Which of these 12 crystals that contain tantalum has a minimum direct gap of 3.114 eV, within 0.050 eV? We calculate the minimum direct gap one candidate at a time with SCAN in VASP 6.6.1.

Earlier calculations give the volume per atom of each candidate. The table below lists them.

```
candidate,volume per atom (Å³)
Sr2TaBiO6 (C2/m),14.7
LaTaSn2O6 (Fm-3m),15.8
NaTaN2 (R-3m),11.8
Ta2O5 (I4/mmm),18.7
BaTaNO2 (P4mm),14.3
Ba2ScTaO6 (Pmm2),14.0
LiTaNbAgO6 (R3),11.6
LuTa2AlO8 (P2),11.2
Mg2ScTaO6 (Pmm2),13.5
KLiTaNbO6 (R3),12.5
BaTa2Bi2O9 (I4/mmm),13.6
Ta2MoO8 (Cmm2),13.8
```

For crystals that contain tantalum, earlier results point to a pattern: when the volume per atom is larger, the minimum direct gap is mostly smaller. We choose candidates with that in mind.

We start with Ba2ScTaO6: 2.028 eV.

That is too low, so the next pick has a smaller volume per atom: LuTa2AlO8, at 11.2 Å³. It gives 4.423 eV.

The linear estimate from the last two results is a volume per atom of about 12.7 Å³. Of those left, KLiTaNbO6 is nearest at 12.5 Å³: 3.250 eV.

A linear estimate through the last two points suggests a volume per atom near 12.7 Å³. Mg2ScTaO6, with 13.5 Å³, is the nearest candidate left, and it gives 3.106 eV.

The search stops with this crystal, since it is the one we were looking for.